Among 11 crystals of four elements, I searched for a basal-plane lattice thermal conductivity at 300 K of 196 W/(m K) within 1 W/(m K), running PET-MAD-S 1.6 in UPET for one candidate at a time.

For reference, here is the Debye temperature of every candidate, taken from earlier calculations:

| candidate | elastic Debye temperature (K) |
|---|---|
| Al5SbAsP3 (R3m) | 417.75 |
| B3SbAsP (P3m1) | 630.61 |
| MgZn2SeS2 (I-4m2) | 323.69 |
| In6SbAs3P2 (P3m1) | 239.05 |
| Ga2InSb2As (I-4m2) | 242.27 |
| CuGeAsS (R3m) | 320.27 |
| Cu2AgPSe4 (I-42m) | 232.85 |
| Al2GaInSb4 (P3m1) | 242.90 |
| Al3In2As3P2 (R3m) | 336.99 |
| YAl2InN4 (I-4) | 508.42 |
| Al3SbAsP (P3m1) | 364.79 |

Among crystals of four elements, a higher Debye temperature has mostly gone with a higher basal-plane lattice thermal conductivity at 300 K in earlier results, so the search uses that.

First candidate: In6SbAs3P2, with a basal-plane lattice thermal conductivity at 300 K of 13 W/(m K). That is below target. Next is B3SbAsP, with a higher Debye temperature of 630.61 K. Result: 196 W/(m K). This crystal meets the target within the tolerance. Total: two runs.